The aim here is to find the biaxial strain in the (001) plane at which Li6BrClO2 (P4/mmm) has a minimum optical phonon frequency of 117.10 cm⁻¹, to within 0.70 cm⁻¹. The runs were done with r2SCAN in the unnamed plane-wave code. Bear in mind that we can only look at -2, -1, 0, +1 and +2 %, since those are the settings for which runs can be done here.

Starting from 0 %, the first result is 113.82 cm⁻¹. That is too low, and one run alone does not show which way to move, so a second run was made at +2 %. It gives 105.75 cm⁻¹.

A straight-line estimate through the last two runs lands at about −0.8 %. Since −1 % is the nearest available setting, that was run next, giving 117.18 cm⁻¹. This is within the tolerance of the target, so the search stops here after three runs.